The target is a bulk modulus of 162.43 GPa with a tolerance of 5.00 GPa, among 11 crystals that contain strontium. Calculations use PBE in CP2K 2026.2, one candidate at a time.

The formation energy of every candidate is known from earlier calculations and listed below.

```
candidate	structure	formation energy (eV/atom)
SrTiO3	cubic perovskite	-3.15
SrSe	rock salt	-2.04
SrTiSi2	Pmc2_1	-0.27
SrTe2	Pa-3	-1.11
SrCaH4	P4/nmm	-0.53
SrHfSe3	cubic perovskite	-1.46
Sr2ZrTiO6	Fm-3m	-3.21
LiSrH3	cubic perovskite	-0.53
SrLi3GaTe4	P-43m	-0.75
SrO	rock salt	-2.71
BaSrZn2Ge2	P-6m2	-0.50
```

Among crystals that contain strontium, a higher formation energy has mostly gone with a lower bulk modulus in earlier results, and the search uses this. For SrCaH4, the first candidate, the calculated bulk modulus is 38.68 GPa. The value is too low. Moving to a lower formation energy, we take Sr2ZrTiO6, whose formation energy is −3.21 eV/atom, and obtain 160.43 GPa. This crystal is the match, and the search concludes.